I looked for the biaxial strain in the (001) plane at which TiW (P2_1/m) has a mean nearest-neighbour distance of 2.7100 Å, allowing 0.0004 Å either way, and used r2SCAN in the unnamed plane-wave code for every run. The available settings are 0, +0.5, +1 and +1.5 %. No runs are possible between or beyond these values.

I started at 0 %, which gave 2.7121 Å. Starting from the extreme setting gave a result above the target, so there was only one direction left to go. I moved to +1 %, and the result was 2.7072 Å. Drawing a straight line through the last two results, I expected the target near +0.43 %. The closest setting I could use was +0.5 %, which gave 2.7099 Å. Since this lies within the tolerance, no further runs were needed. The search took three runs in total.